**The share of S replaced by Se required for a chosen mean nearest-neighbour distance in LuS (rock salt)**

Question: at which share of S replaced by Se does the mean nearest-neighbour distance of LuS (rock salt) reach 2.82 Å, within 0.01 Å? We answer it with calculations using PBE in the unnamed code. The available settings are 0, 25, 50, 75 and 100 %. There are no runs at any other setting.

Starting point: 25 %, which gives 2.73 Å. Too low, and one run alone gives no direction. At 0 % the result is 2.69 Å.

On a straight line through the last two results, the target sits at about 81 %. At 75 %, the nearest setting, we get 2.79 Å. Draw a straight line through the last two points: it hits the target near 97 %. We take 100 %, the closest setting, and get 2.82 Å. That is close enough to 2.82 Å, within the tolerance, so the search ends after four runs.